Which of these 15 crystals that contain gadolinium has an elastic constant C13 of 60.3 GPa, within 3.0 GPa? We find out by calculating one candidate after another with MACE-MPA-0 in MACE. The table lists the mean nearest-neighbour distance of every candidate, taken from earlier calculations.

```
candidate           mean nearest-neighbour distance (Å)
LaGdGe2Sn2 (I-4m2)                                 2.86
Gd2AsO2 (I4/mmm)                                   2.47
GdTiSO2 (P4/mmm)                                   2.20
GdCo2SiGe (I4mm)                                   2.45
GdTlHg (P6_3/mmc)                                  3.09
Gd2Se2S (P-6m2)                                    2.80
GdLuO3 (P3m1)                                      2.26
KGdCo2O6 (P4/mmm)                                  2.05
NaGdGa6 (P4/mmm)                                   2.99
GdAlHg (P6_3/mmc)                                  2.89
Gd2YO2 (I4/mmm)                                    2.59
GdScO3 (P3m1)                                      2.18
LaGdTeO2 (P3m1)                                    2.50
Gd2SeO2 (P-3m1)                                    2.46
KGdSn2O6 (P4/mmm)                                  2.19
```

Earlier results for crystals that contain gadolinium show that those with a larger mean nearest-neighbour distance mostly have a lower elastic constant C13. That guides the choice here.

1. The first run, for GdCo2SiGe, gives 96.1 GPa.
2. The result is above the target, so we move to a larger mean nearest-neighbour distance. Gd2Se2S has 2.80 Å and gives 11.2 GPa.
3. Linear estimate from the last two results: a mean nearest-neighbour distance of about 2.60 Å. The closest remaining candidate is Gd2YO2 (2.59 Å). Result: 39.2 GPa.
4. On a straight line through the last two points, the target needs a mean nearest-neighbour distance of roughly 2.43 Å. Nearest among those left: Gd2SeO2, at 2.46 Å. It gives 75.8 GPa.
5. A linear estimate puts the required mean nearest-neighbour distance at about 2.52 Å. Among the remaining crystals LaGdTeO2, at 2.50 Å, is nearest. Its result is 61.3 GPa.

This crystal meets the condition, and the search ends here.